**Search among crystals of space group R3 that contain oxygen for a given lattice parameter a**

Among 13 crystals of space group R3 that contain oxygen, one with a lattice parameter a of 5.158 Å, within 0.020 Å, is to be found. Candidates are calculated one at a time with r2SCAN+rVV10 in the unnamed plane-wave code.

The mean atomic mass of each candidate is already known and is listed below.

| candidate | mean atomic mass (u) |
|---|---|
| ScAl2BiO6 | 40 |
| ScFeBi2O6 | 61 |
| HfZn2SnO6 | 52 |
| Ni3SO6 | 30 |
| ScRu2BiO6 | 55 |
| NiIClO8 | 32 |
| Li2BiSbO6 | 44 |
| LaGaIn2O6 | 53 |
| Li2VBiO6 | 37 |
| Li2NbBiO6 | 41 |
| Li2BiPO6 | 35 |
| Li2BiAsO6 | 39 |
| LaAl2GaO6 | 36 |

Among crystals of space group R3 that contain oxygen, a higher mean atomic mass has mostly gone with a larger lattice parameter a in earlier results. The choice is guided by this. First candidate: ScFeBi2O6. Result: 5.652 Å. To bring the result down, Li2BiAsO6 is calculated next, with a lower mean atomic mass of 39 u. It gives 5.152 Å. This crystal is the one sought, and the search ends.